At what strain along [100] under uniaxial stress does W3MoS8 (Imm2) reach a mean nearest-neighbour distance of 2.3862 Å, within 0.0020 Å? Calculations with PET-MAD-S 1.6+D3(BJ) in UPET can answer that, as follows. Only the following settings can be run: -4.5, -3, -1.5 and 0 %.

At 0 % the result is 2.4053 Å. The value so far is too high. Since stretching a crystal usually moves its atoms apart, the next setting to try is −1.5 %, which gives 2.3978 Å.

Fitting a straight line to the last two runs gives roughly −3.8 %. Taking the nearest available setting, −4.5 %, the result is 2.3816 Å. A linear estimate based on the last two runs suggests −3.6 %. The closest setting is −3 %, and the calculation there gives 2.3893 Å. No setting hits the target. The target of 2.3862 Å lies between the results for −4.5 % and −3 %, which are neighbouring settings, but neither result is within tolerance. The closest is −3 %, with 2.3893 Å. A straight line between the two results reaches the target at about −3.6 %.